**Selection of a crystal with a prescribed formation energy from crystals that contain niobium**

The aim is to identify, among 14 crystals that contain niobium, a crystal whose formation energy is −1.013 eV/atom to within 0.090 eV/atom. Candidates are calculated one after another with r2SCAN using VASP. For reference, the mean nearest-neighbour distances of the candidates, taken from earlier calculations, are as follows.

| candidate | mean nearest-neighbour distance (Å) |
|---|---|
| Ti6TaNbSi8 (Pmm2) | 2.60 |
| K3NbSe4 (R3c) | 2.75 |
| TaNb4N5 (Amm2) | 2.23 |
| TiNbPb2O6 (R3m) | 2.12 |
| NbAlSn2O6 (Amm2) | 1.94 |
| LiNbO3 (R-3c) | 1.97 |
| TiNb2CoCu6 (P4mm) | 2.50 |
| NbRu (CsCl type) | 2.74 |
| Zr3HfNbC3N2 (Imm2) | 2.26 |
| HfTaNb4N6 (Amm2) | 2.20 |
| NbSnPb2O6 (P4/mmm) | 2.19 |
| Ta3Nb3AsP5 (Cm) | 2.54 |
| TiNbMo2Si4 (Pmm2) | 2.60 |
| TiNbAl6 (Cmmm) | 2.70 |

The search draws on a tendency seen in earlier results for crystals that contain niobium, where those with a larger mean nearest-neighbour distance mostly also have a higher formation energy. The search starts with TiNbPb2O6, which gives −2.414 eV/atom. Too low, so the search moves to a larger mean nearest-neighbour distance. Ta3Nb3AsP5, with 2.54 Å, gives −0.993 eV/atom. With this result the target of −1.013 eV/atom is met within the tolerance, and this crystal is therefore the answer.